A screen of crystals that contain nitrogen by band gap

Using RPBE in VASP, we calculate the band gap of 12 crystals that contain nitrogen one by one until one reaches 3.10 eV, within 0.20 eV. Before these calculations, the structures had been relaxed with another method, PBEsol. The table below lists each candidate with its mean atomic mass, which is known in advance.

\begin{tabular}{lr}
\hline
candidate & mean atomic mass (u) \\
\hline
Hf4NbN5 (I4/mmm) & 87.7 \\
TiMoN (I-4m2) & 52.6 \\
BN (zinc blende) & 12.4 \\
Ge2SiN4 (P2\_1/m) & 32.8 \\
Ta5Cr2WN8 (C2/m) & 81.5 \\
YAlN2 (P3m1) & 36.0 \\
HfTiN (Cmmm) & 80.1 \\
BaSiN2 (Cmce) & 48.4 \\
CsTiCuN2 (P-4m2) & 54.5 \\
ScInN2 (C2/m) & 46.9 \\
AlN (wurtzite) & 20.5 \\
TaNb2N3 (R32) & 68.1 \\
\hline
\end{tabular}

Earlier data on crystals that contain nitrogen show a tendency that helps here. Those with a higher mean atomic mass mostly have a smaller band gap, and the next candidate is chosen accordingly.

The search starts with Hf4NbN5, which gives 0.00 eV. Since the result lies below the target, we turn to a crystal with a lower mean atomic mass. This is BaSiN2, at 48.4 u, and it gives 3.00 eV. That is within the tolerance of the target, and this crystal is the one we wanted.